There are 13 crystals of space group I4mm to choose from. The aim is an effective electron mass of 0.216 mₑ, within 0.010 mₑ. Candidates are calculated one after the other with PBEsol in GPAW.

We begin with known results. Earlier calculations provide the band gap of each candidate, as listed below.

| candidate | band gap (eV) |
|---|---|
| BaSn2PbO6 | 0.99 |
| Ca4SbPO | 1.10 |
| ZrHfPb2O6 | 2.11 |
| Cs2AlInBrCl5 | 2.42 |
| Ca4SbAsO | 1.06 |
| Cs2SnPbBrCl5 | 1.19 |
| Ba2Ca2BiPS | 0.30 |
| Cs2Au2I5Cl | 0.40 |
| TiSnPb2O6 | 2.40 |
| K4Mg4Sb3As | 1.24 |
| Sr4Cu4Se2SOF4 | 0.76 |
| ZrTiGe2O6 | 1.46 |
| LuYCl5F | 3.84 |

We draw on earlier results for crystals of space group I4mm. In these, a larger band gap usually comes with a larger effective electron mass. The search is guided accordingly.

The search starts with Ca4SbPO, which gives 0.247 mₑ. The value is too high. A smaller band gap is called for, so BaSn2PbO6 comes next (0.99 eV). The result is 0.216 mₑ. The result matches the target of 0.216 mₑ. This crystal is the one sought.